Among 8 crystals that contain nickel, the search looks for one with a Debye temperature of 400.85 K, within 8.00 K. Each candidate is calculated separately with PET-OMat-S in UPET 0.3.1. Each candidate's mean atomic mass is available in advance and appears in the table below.

\begin{tabular}{lr}
\hline
candidate & mean atomic mass (u) \\
\hline
CoNiPd2 (P2/m) & 82.62 \\
NiPt3W (Cm) & 165.55 \\
Al9Co4Ni2 (R3) & 39.73 \\
CoNiRu2 (P-6m2) & 79.94 \\
MnNi3 (Cu3Au type) & 57.75 \\
ZrNi2IrSi4 (Pm) & 64.15 \\
NiPt2Ru (P4/mmm) & 137.48 \\
YFeNiSi2 (I-4m2) & 51.92 \\
\hline
\end{tabular}

Among crystals that contain nickel, a higher mean atomic mass mostly goes with a lower Debye temperature, according to earlier results. This guides the choice of candidates.

For CoNiRu2, the first candidate, the result is 469.83 K. Since the value is above the target, a crystal with a higher mean atomic mass is chosen next. This is NiPt2Ru, at 137.48 u, and it gives 339.49 K. Since the value is below the target, a crystal with a lower mean atomic mass is chosen next. This is CoNiPd2, at 82.62 u, and it gives 376.34 K. Result of the search: no match. Over three runs, the computed values together with the search rule have placed the expected mean atomic mass between 79.94 u and 82.62 u, and no untried candidate is in that range. The closest value obtained is 376.34 K for CoNiPd2.